The aim is the pressure that brings the mean nearest-neighbour distance of ZnCuSn2O4 (P4mm) to 2.0143 Å, within 0.0010 Å. Calculations with r2SCAN+rVV10 in the unnamed plane-wave code answer this. Runs exist for 0, 2, 4, 6 and 8 GPa and for no other setting.

At 0 GPa, the first run yields 2.0297 Å.

Because pressure usually brings the atoms closer together, a value that is too high calls for 4 GPa. This gives 2.0194 Å.

A linear estimate from the last two runs puts the target at about 6.0 GPa. The nearest setting available is 6 GPa, which gives 2.0148 Å.

The target is met at 6 GPa, with 2.0148 Å, after three runs.